Our aim was to tune the thickness of a film with (001) faces until the minimum direct gap of BaCl2 (Pnma) came within 0.1 eV of 6.0 eV. All runs were done in VASP 6.6.1 with r2SCAN. All crystal structures come from an earlier relaxation with PBEsol. The calculations could be done at 4.7, 9.4, 14 and 18.7 Å only.

The run at 18.7 Å comes out at 5.7 eV.

The value from the first run, at the extreme setting, was too low. With only one direction left to go, we moved on to 9.4 Å. This run gave 6.0 eV. This is close enough to 6.0 eV, and we are done after two runs.